Using PBEsol in VASP, I searched for the strain along [100] under uniaxial stress at which the calculated mean nearest-neighbour distance of Mg2SiGeN4 (Pc) equals 1.8608 Å to within 0.0004 Å. Calculations can be carried out only at the following settings: -1.6, -0.8, 0, +0.8 and +1.6 %.

The initial calculation at 0 % resulted in 1.8585 Å.

It is known that stretching a crystal usually moves its atoms apart. As my value so far was too low, I moved to +0.8 %, where the calculation gave 1.8608 Å.

This is close enough to 1.8608 Å to fall within the tolerance, so no further runs were needed.